Finding the share of Ge replaced by Si that gives Ge (diamond) the wanted mean nearest-neighbour distance

We look for the share of Ge replaced by Si that gives Ge (diamond) a mean nearest-neighbour distance of 2.356 Å, within 0.003 Å. Each run is a PBEsol calculation in GPAW 26.7.0. Pick the setting from this list: 0, 37.5, 50, 87.5 and 100 %. Other values cannot be run.

First we calculate at 87.5 %. This gives 2.363 Å.

The value is too high. We do not yet know the direction. A second run at 100 % gives 2.356 Å. This lies within the tolerance. The search took two runs.